Among 10 crystals of space group I4/mmm, one with a maximum zone-centre phonon frequency without LO shift of 146.81 cm⁻¹ (tolerance 10.00 cm⁻¹) is wanted. Candidates are calculated singly with PET-OMAD-S in UPET.

Known values of mean nearest-neighbour distance from earlier calculations are collected here for all candidates.

```
candidate  mean nearest-neighbour distance (Å)
Hf2Cd                                    3.045
ScNi2Si2                                 2.381
TaNi3                                    2.538
MgGe2SeS2                                2.675
TaAs2                                    2.736
Ca4CCl4                                  2.691
InTl5Bi6                                 3.373
Re2Pb                                    2.712
Zr2HfC3                                  2.315
SnPb4Te5                                 3.191
```

The choice of candidate follows a trend seen in earlier results for crystals of space group I4/mmm: a larger mean nearest-neighbour distance mostly comes with a lower maximum zone-centre phonon frequency without LO shift.

First, SnPb4Te5 is calculated, giving a maximum zone-centre phonon frequency without LO shift of 109.13 cm⁻¹.

The result is below the target. We move to a smaller mean nearest-neighbour distance and try Hf2Cd (3.045 Å), which gives 140.80 cm⁻¹.

This crystal matches the target of 146.81 cm⁻¹, and the search ends after two runs.